### Finding the share of Mg replaced by Zn that gives Mg4SiSnO8 (F-43m) a set Poisson's ratio

We want the share of Mg replaced by Zn at which the Poisson's ratio of Mg4SiSnO8 (F-43m) reaches 0.310, within 0.003. PBEsol calculations in the unnamed plane-wave code answer this. We can run the calculation only at 25, 50, 75 and 100 %.

The search starts at 50 %, with a result of 0.334. The value is too high. One run does not show which way to go, so we try 25 %. It gives 0.309.

This is close enough. We end the search here. An interpolation gives about 26.0 % for exactly 0.310.